# A target band gap among crystals of space group P-4m2 that contain selenium

Task: among 11 crystals of space group P-4m2 that contain selenium, find one whose band gap is 1.7 eV, within 0.1 eV. The band gap comes from HSE06@PBE calculations in GPAW, done one at a time. The structures were relaxed with a different method, PBEsol, before these calculations.

The table below gives the mean atomic mass of each candidate, known in advance.

```
candidate  mean atomic mass (u)
Zn2SeS                    60.45
CdPbSe2                  119.39
ZrSeO                     62.06
ZrHf3Se8                 104.87
ZnCdSe2                   83.93
CsKMgSe2                  70.85
CsKCdSe2                  88.47
Mg4Te3Se                  69.87
CsNaMgSe2                 67.63
Pb2TeSe                  155.24
Mg2TeSe                   63.80
```

The search relies on a trend seen in earlier results for crystals of space group P-4m2 that contain selenium. Those with a higher mean atomic mass mostly have a smaller band gap.

The first candidate is Pb2TeSe. Its band gap comes out as 0.6 eV.

The result is below the target. A crystal with a lower mean atomic mass is next, CdPbSe2 at 119.39 u, and it gives 1.3 eV.

By a linear estimate from the last two results, the target lies near a mean atomic mass of 98.90 u. The closest candidate left is ZrHf3Se8 (104.87 u). It gives 0.9 eV.

Contrary to the rule of thumb, ZrHf3Se8 takes the value away from the target. So the mean atomic mass does not settle everything. The search proceeds. Since the value is too low, CsKMgSe2 is chosen next for its lower mean atomic mass, 70.85 u. It gives 2.5 eV.

A linear estimate through the last two points gives a mean atomic mass of about 87.86 u. The nearest candidate still untried is CsKCdSe2, at 88.47 u, and it gives 1.8 eV.

That settles it: this is the crystal that was looked for.